In this example we ask which of 10 crystals of space group P4/mmm has a mean nearest-neighbour distance of 2.551 Å, within 0.030 Å. The mean nearest-neighbour distance is calculated for one candidate at a time, using PET-OMat-S in UPET 0.3.1. For every candidate the mean atomic mass is already known, as listed in the following table.

\begin{tabular}{lr}
\hline
candidate & mean atomic mass (u) \\
\hline
Sr2NbRuO6 & 46.52 \\
Fe2NiRh & 68.32 \\
Co3Pd & 70.80 \\
LiAl3Ni12 & 49.51 \\
Sc2ZnPb & 90.62 \\
Sr2ZrTaO6 & 54.34 \\
TiMn2Co4Sb & 64.40 \\
ReMo3 & 118.52 \\
MnFe2Co9 & 58.09 \\
PbSnS2 & 97.51 \\
\hline
\end{tabular}

It helps to know a trend seen in earlier results for crystals of space group P4/mmm: a higher mean atomic mass usually comes with a larger mean nearest-neighbour distance. We rely on this trend when picking candidates.

The first candidate is MnFe2Co9, with a calculated mean nearest-neighbour distance of 2.494 Å. The result lies below the target. We therefore turn to TiMn2Co4Sb, which has a higher mean atomic mass of 64.40 u, and obtain 2.550 Å. Since the value lies within the tolerance, this is the crystal we set out to find. In total the search required two runs.